The question here concerns AlGaIn2O6 (P-6m2): for what biaxial strain in the (0001) plane is its volume per atom equal to 11.700 Å³, within 0.010 Å³? I address it with PBE, as implemented in VASP 6.6.1. Calculations are available only at the following settings: -0.5, 0, +0.5 and +1 %.

A first calculation at 0 % yields 11.634 Å³. The value so far is too low. Since stretching a crystal usually gives it more volume, I move to +0.5 %, which gives 11.698 Å³. This meets the target of 11.700 Å³ within the tolerance, which concludes the search.